Tuning the band gap of Al4TeSeS2 (P3m1) by biaxial strain in the (0001) plane

For Al4TeSeS2 (P3m1), we seek the biaxial strain in the (0001) plane at which the band gap equals 0.71 eV within 0.01 eV, using PBE calculations in FLEUR. These calculations start from structures that had already been relaxed with PBE+D3(BJ). For reference, the available settings are 0, +0.5, +1 and +1.5 %, and no others.

Starting at +0.5 %, the calculation gives 0.54 eV. The value is below the target, and a single run cannot tell the direction, so we try +1 % next. The result is 0.63 eV.

A linear estimate from the last two runs puts the target near +1.44 %. The closest setting that can be used is +1.5 %, and it gives 0.71 eV. The value is now close enough to 0.71 eV, and the search ends after three runs.

For reference, the runs above are collected below in the order they were made.

```
strain (%)  band gap (eV)
0.5                  0.54
1                    0.63
1.5                  0.71
```